**Adjustment of share of Hf replaced by Ti to reach a chosen density for HfN (rock salt)**

This section determines the share of Hf replaced by Ti at which the density of HfN (rock salt) reaches 8.152 g/cm³, within 0.400 g/cm³. The answer is obtained from PET-OMAD-S calculations in UPET. The available runs are restricted to the settings 0, 25, 50, 75 and 100 %.

A first calculation at 0 % gives 14.059 g/cm³. Because the initial run was made at the extreme setting and its value was too high, the search could continue in one direction only. At 50 % the value is 10.110 g/cm³. From the last two runs, a linear estimate puts the target at approximately 75 %. The next run is therefore at 75 %, the nearest setting available, and gives 7.926 g/cm³. This lies within the tolerance, and the search is complete after three runs.